## Searching crystals that contain nitrogen for a given minimum direct gap

Here's the question. We have 13 crystals that contain nitrogen. Which one has a minimum direct gap of 5.47 eV, within 0.20 eV? We calculate the minimum direct gap with r2SCAN+rVV10 in VASP, one candidate at a time. We didn't relax the structures in this step. They'd been relaxed with LDA before. First, the mean atomic mass. We already have it for all of them:

| candidate | structure | mean atomic mass (u) |
|---|---|---|
| AlN | wurtzite | 20.5 |
| KNO3 | Pnma | 20.2 |
| AlN | Pa-3 | 20.5 |
| Sc7InN8 | Cmmm | 33.8 |
| Si2GeN4 | Pm | 26.4 |
| AlN | zinc blende | 20.5 |
| Ga3AlN4 | Cm | 36.5 |
| CuPN2 | I-42d | 30.6 |
| Y3AlGaIn3N8 | Cm | 51.2 |
| Si2N2O | Cmc2_1 | 20.0 |
| AlN | NiAs type | 20.5 |
| Sc7AlN8 | Cmmm | 28.4 |
| MgGeN2 | Pna2_1 | 31.2 |

Here is a useful trend. Among crystals that contain nitrogen, when the mean atomic mass is higher, the minimum direct gap is mostly smaller. Earlier results show this. We follow it.

1. First candidate: AlN (wurtzite). Result: 4.99 eV.
2. That's below the target. We go for a lower mean atomic mass: Si2N2O, with 20.0 u. Result: 5.53 eV.

Good. This is the crystal we wanted.